# Finding a crystal of the right density among crystals with the rock-salt structure

Among 10 crystals with the rock-salt structure, we look for one whose density is 5.7 g/cm³, allowing 0.1 g/cm³. Each candidate's density is calculated in turn using revPBE in VASP 6.6.1.

For each candidate, the mean atomic mass is known in advance, as the following table shows.

```
candidate  mean atomic mass (u)
SnAs                      96.82
InP                       72.90
InSb                     118.29
YSb                      105.33
InHg                     157.70
HfB                       94.65
CdSe                      95.69
InAs                      94.87
MnS                       43.50
MnO                       35.47
```

Earlier results for crystals with the rock-salt structure show that those with a higher mean atomic mass mostly have a higher density, and we use this to guide the choice of the next candidate.

1. We start with InSb and obtain a density of 6.6 g/cm³.
2. The result is too high, so we pick YSb, which has a lower mean atomic mass of 105.33 u. Its calculation gives 5.7 g/cm³.

The search is thus finished after two runs, since this crystal is the one we set out to find.